Calculations with PBEsol, performed in the unnamed plane-wave code, are used to locate the share of Cu replaced by Ag at which CuGePS (R3m) has a volume per atom of 20.44 Å³, within 0.10 Å³. Within this study, a crystal can be computed at 0, 25, 50, 75 and 100 % only.

Starting at 100 % gives a value of 21.06 Å³. With the extreme setting of the first run giving too high a result, every remaining candidate lay on a single side of it. Of these, 75 % was tried next, and the calculation returned 20.47 Å³. The result falls within the tolerance, which concludes the search.